**Exercise: choosing from films with (110) faces that contain arsenic by ionisation energy**

We searched among 10 films with (110) faces that contain arsenic for one with an ionisation energy of 5.27 eV, within 0.05 eV, calculating the ionisation energy of one candidate at a time with r2SCAN in VASP 6.6.1. Before these calculations, the crystal structures had been relaxed with PBEsol. Earlier calculations had given the band gap for every candidate. These values are collected in the following table.

| candidate | crystal structure | film | band gap (eV) |
|---|---|---|---|
| InAs(110) | zinc blende | 12.9 Å | 0.910 |
| In2SbAs(110) | – | 9 Å, As at the surface | 0.900 |
| B4As3N(110) | – | 14 Å, N at the surface | 0.166 |
| Al5As2P3(110) | – | 10 Å, As at the surface | 1.118 |
| In3SbAs2(110) | – | 13 Å, Sb at the surface | 0.657 |
| AgAsPI(110) | Pmm2 | 5.5 Å | 0.546 |
| CdGeAs2(110) | I-42d | 8.4 Å | 0.732 |
| In5Sb2As3(110) | – | 11 Å, Sb at the surface | 0.714 |
| Al2AsP(110) | – | 8 Å, P at the surface | 1.529 |
| Cd2As2O7(110) | – | 11 Å, O at the surface | 2.568 |

Among films with (110) faces that contain arsenic, earlier results showed that the ionisation energy was mostly higher where the band gap was larger. The search followed this trend.

The search started with AgAsPI(110). Its ionisation energy was 4.90 eV. The last value fell short of the target, so In2SbAs(110), with its larger band gap of 0.900 eV, was calculated next, giving 4.92 eV. Since the value was below the target, the search moved to a larger band gap with Al5As2P3(110), at 1.118 eV, which gave 5.76 eV. The linear estimate from the last two runs was a band gap of about 0.991 eV. Among the crystals left, InAs(110), at 0.910 eV, was nearest, and its calculation gave 5.11 eV. The search was closed after four runs. Based on what had been computed and on the rule that steered the choice of candidates, a band gap between 0.910 eV and 1.118 eV was expected for the wanted crystal. No untried candidate fell between those bounds. The result nearest to the goal was 5.11 eV, obtained for InAs(110).